This section looks for a crystal among 12 crystals of four elements whose band gap is 2.6 eV, within 0.2 eV. Candidates are calculated one after another with TASK in VASP. These calculations start from structures that had already been relaxed with r2SCAN. The following table lists the known mean atomic mass of each candidate.

```json
[
  {"candidate": "MgGaInO4 (Imma)", "mean atomic mass (u)": 39},
  {"candidate": "TaNbAg2O6 (R3)", "mean atomic mass (u)": 59},
  {"candidate": "Ag2HgSnTe4 (Amm2)", "mean atomic mass (u)": 131},
  {"candidate": "Ba2TiSnO6 (Fm-3m)", "mean atomic mass (u)": 54},
  {"candidate": "CuCNO (Cm)", "mean atomic mass (u)": 26},
  {"candidate": "AlGa3Bi3P (Pmm2)", "mean atomic mass (u)": 112},
  {"candidate": "V2GaBiO8 (P-1)", "mean atomic mass (u)": 42},
  {"candidate": "Cd2SiGeAs4 (I-4)", "mean atomic mass (u)": 78},
  {"candidate": "AlGaBiAs (P3m1)", "mean atomic mass (u)": 95},
  {"candidate": "Ga3InSb2As2 (P3m1)", "mean atomic mass (u)": 90},
  {"candidate": "HfNbAlN3 (P-3m1)", "mean atomic mass (u)": 57},
  {"candidate": "Zn3Hg2SeS4 (I-4m2)", "mean atomic mass (u)": 80}
]
```

The choice of candidates follows a pattern seen in earlier results for crystals of four elements: a higher mean atomic mass mostly comes with a smaller band gap.

The first candidate is AlGaBiAs, and its band gap comes out as 0.0 eV.

Since the value is below the target, a candidate with a lower mean atomic mass is chosen: V2GaBiO8, at 42 u. Its result is 2.5 eV.

Here the search is complete. This is the crystal that matches 2.6 eV.